Which of 12 crystals that contain aluminium has a formation energy of −1.110 eV/atom, within 0.100 eV/atom? The formation energy is calculated with r2SCAN in the unnamed code, one candidate at a time. Earlier calculations give the mean nearest-neighbour distance of each candidate, as listed below.

<table>
<tr><th>candidate</th><th>structure</th><th>mean nearest-neighbour distance (Å)</th></tr>
<tr><td>Al3Ir2</td><td>P-3m1</td><td>2.50</td></tr>
<tr><td>Th2AlH4</td><td>I4/mcm</td><td>2.21</td></tr>
<tr><td>GaAlP2</td><td>Pmc2_1</td><td>2.36</td></tr>
<tr><td>ZrTiAl4O10</td><td>Amm2</td><td>1.87</td></tr>
<tr><td>Al3Co2</td><td>P-3m1</td><td>2.40</td></tr>
<tr><td>YAl4GaN6</td><td>C2</td><td>2.01</td></tr>
<tr><td>ScAlO3</td><td>P4/mbm</td><td>1.91</td></tr>
<tr><td>Al5In2Sb3AsP3</td><td>Cm</td><td>2.49</td></tr>
<tr><td>Al3CoRhRu</td><td>Amm2</td><td>2.51</td></tr>
<tr><td>LaYAl2O6</td><td>P-3m1</td><td>1.94</td></tr>
<tr><td>Al2CuRh</td><td>P3m1</td><td>2.51</td></tr>
<tr><td>Ti4Al5Ag</td><td>P4/mmm</td><td>2.82</td></tr>
</table>

The choice rests on earlier results for crystals that contain aluminium, in which a larger mean nearest-neighbour distance mostly comes with a higher formation energy.

First up is Al3CoRhRu, with a result of −0.835 eV/atom. That is too high, so a crystal with a smaller mean nearest-neighbour distance comes next: Al3Co2, with 2.40 Å. It gives −0.365 eV/atom. Al3Co2 goes the wrong way, which shows that mean nearest-neighbour distance is not all that matters. The search continues from here. Since the value is too high, GaAlP2 follows, with its smaller mean nearest-neighbour distance of 2.36 Å. The result is −0.627 eV/atom. Since the value is too high, Th2AlH4 follows, with its smaller mean nearest-neighbour distance of 2.21 Å. The result is −0.513 eV/atom. With Th2AlH4, the result moves away from the target despite its mean nearest-neighbour distance. The rule of thumb is only a guide, and the search continues. Since the value is too high, YAl4GaN6 follows, with its smaller mean nearest-neighbour distance of 2.01 Å. The result is −1.167 eV/atom. It is therefore the crystal that was sought, and no further candidates need checking.